This section determines, by rev-vdW-DF2 calculations in VASP, the share of Ge replaced by Si that brings the density of GeS2 (P4_2/nmc) to 2.60 g/cm³ within 0.05 g/cm³. Calculations are available only at the following settings: 0, 25, 50, 75 and 100 %.

A first calculation at 100 % returns 2.46 g/cm³. With 50 %, the next run gives 2.95 g/cm³. This setting was chosen because the first run, made at the outermost available setting, gave a value below the target, which leaves settings on one side only. A straight line through the last two runs reaches the target at about 86 %. The nearest available setting is 75 %, which gives 2.71 g/cm³. The search ends without a setting within the tolerance. The neighbouring settings 75 % and 100 % give results on either side of 2.60 g/cm³. The nearest result is that of 75 %, 2.71 g/cm³. A straight line between the two results gives the target at approximately 86 %.